## Tuning CdTe (rock salt) to a set volume per atom through the biaxial strain in the (110) plane

This entry searches for the biaxial strain in the (110) plane at which CdTe (rock salt) has a volume per atom of 28.73 Å³, within 0.05 Å³. All runs use MACE-MPA-0 in MACE. Runs are available only at -1.5, -0.75, 0, +0.75 and +1.5 %.

The search starts at 0 %. The result is 28.99 Å³. Current value: too high. It is known that stretching a crystal usually gives it more volume. That points to -0.75 %, which gives 28.76 Å³. This meets the target of 28.73 Å³. No further runs.